The mean nearest-neighbour distance of Si (diamond) should come to 2.3598 Å, within 0.0020 Å. I searched for the pressure that does this, using PBE in ABINIT 10.8.3. The calculations can only be done at 0, 1, 2 and 4 GPa, so those are the values to pick from.

The starting point was 4 GPa, which gave 2.3359 Å.

We are too low at this point. It is known that pressure usually brings the atoms closer together. That points to 1 GPa, which gives 2.3596 Å. This lies within the tolerance of the target. The search took two runs.